We searched for the pressure at which the lattice parameter a of W (bcc) equals 3.140 Å to within 0.001 Å. All runs used PBEsol as implemented in Quantum ESPRESSO 7.5. The calculations are limited to 0, 2, 4 and 8 GPa.

We started at 0 GPa and obtained 3.152 Å. So far the result is too high. It is known that pressure usually shortens the lattice parameters. The search therefore moves to 4 GPa. There the value is 3.140 Å. This meets the tolerance. In total, the search required two runs.